At which biaxial strain in the (010) plane does Ni2PdPtSi4 (Pm) reach a density of 8.129 g/cm³, within 0.010 g/cm³? Runs with PBE in VASP answer this. The grid of settings is fixed at -3.6, -2.4, -1.2 and 0 %, so every run has to use one of these.

The starting run, at 0 %, yields 8.015 g/cm³.

As stretching a crystal usually lowers its density, a value that is too low calls for a step toward −2.4 %. That run gives 8.129 g/cm³.

That meets the target of 8.129 g/cm³ within tolerance. Search closed after two runs.